Among 12 films with (11-20) faces that contain tin, we search for one whose electron affinity equals 3.315 eV to within 0.070 eV. Each candidate is calculated in turn with HSE06 in VASP. All calculations start from crystal structures that were first relaxed with PBE. Each candidate's band gap is known from earlier calculations. These values are shown below.

| candidate | crystal structure | film | band gap (eV) |
|---|---|---|---|
| Mg2Sn2SbAs3(11-20) | – | 9 Å, Sb at the surface | 0.928 |
| SnC(11-20) | wurtzite | 3.6 Å, H-capped | 4.612 |
| Rb2SnF6(11-20) | P-3m1 | 9.3 Å | 7.090 |
| Sn2SbCl(11-20) | R-3m | 4.5 Å | 0.945 |
| SiGeSn3C3(11-20) | R3m | 3.6 Å | 0.477 |
| GeSn2Te2Se(11-20) | P3m1 | 6.5 Å | 0.914 |
| Si3Sn(11-20) | R3m | 10.2 Å, H-capped | 1.629 |
| Sn2SeS(11-20) | R-3m | 8.4 Å | 1.459 |
| SiSnC2(11-20) | P6_3mc | 8.4 Å | 1.102 |
| Mg2Sn2As3P(11-20) | – | 9 Å, P at the surface | 1.164 |
| GeSnTeSe(11-20) | R3m | 10.6 Å | 0.889 |
| SnPbSeS(11-20) | R3m | 4.3 Å | 1.965 |

Earlier results for films with (11-20) faces that contain tin show that those with a larger band gap mostly have a smaller electron affinity. This trend guides the choice among the candidates.

For GeSn2Te2Se(11-20), the first candidate, the calculated electron affinity is 4.048 eV.

Since the value is too high, we move to a crystal with a larger band gap, namely SnPbSeS(11-20) at 1.965 eV. Its result is 3.163 eV.

From a linear estimate based on the last two results, the target should lie at a band gap near 1.784 eV. The nearest remaining candidate, Si3Sn(11-20) at 1.629 eV, gives 3.350 eV.

This crystal is therefore the one being looked for, and the search stops.